Which of 9 crystals that contain palladium has an elastic constant C11 of 268.49 GPa, within 6.00 GPa? Candidates were calculated one at a time using PET-OMat-S in UPET.

Earlier calculations had given the following values of mean nearest-neighbour distance for the candidates.

```json
[
  {"candidate": "PdIrSi2", "structure": "P4/mmm", "mean nearest-neighbour distance (Å)": 2.6254},
  {"candidate": "Fe5Co3Pd2", "structure": "P4/mmm", "mean nearest-neighbour distance (Å)": 2.5198},
  {"candidate": "PdP2", "structure": "Pa-3", "mean nearest-neighbour distance (Å)": 2.2662},
  {"candidate": "Ti4Pd7Ge6", "structure": "Im-3m", "mean nearest-neighbour distance (Å)": 2.6241},
  {"candidate": "CoNi6Pd", "structure": "P4/mmm", "mean nearest-neighbour distance (Å)": 2.4810},
  {"candidate": "In4CoPd", "structure": "P4/mmm", "mean nearest-neighbour distance (Å)": 2.7134},
  {"candidate": "MnInNiPd", "structure": "F-43m", "mean nearest-neighbour distance (Å)": 2.7061},
  {"candidate": "InAuPd2", "structure": "P3m1", "mean nearest-neighbour distance (Å)": 2.7828},
  {"candidate": "In2Pd2Bi", "structure": "P3m1", "mean nearest-neighbour distance (Å)": 2.8035}
]
```

For crystals that contain palladium, earlier results indicated that the elastic constant C11 was mostly lower where the mean nearest-neighbour distance was larger. The search made use of this.

The search started with PdP2, which gave 289.91 GPa.

The value was above the target. CoNi6Pd followed, with a larger mean nearest-neighbour distance of 2.4810 Å, and yielded 264.78 GPa.

This crystal satisfied the criterion, and the search was closed.